# CuAuSn2 (Pmma): mean nearest-neighbour distance against shear strain between [100] and [001]

This run series determines the shear strain between [100] and [001] at which the mean nearest-neighbour distance of CuAuSn2 (Pmma) reaches 2.6397 Å, within 0.0010 Å. Each run is an LDA calculation in SIESTA 5.4.2. Only the settings 0, +1.5, +3 and +4.5 % are available for runs.

The first run is at 0 %. It gives 2.6547 Å. With +1.5 %, the second run gives 2.6492 Å. It is chosen because the first run, made at the end of the range, gave a value that is too high. Only one side of the range was left to search. A straight line through the last two runs reaches the target at about +4.1 %. The nearest available setting is +4.5 %. The run at +4.5 % gives 2.6353 Å. A linear estimate from the last two runs puts the target near +3.6 %. The closest setting that can be used is +3 %. It gives 2.6422 Å. No available setting meets the tolerance. The neighbouring settings +3 % and +4.5 % give results on either side of 2.6397 Å. Of the two, +3 % comes closest, with 2.6422 Å. Linear interpolation places the target near +3.5 %.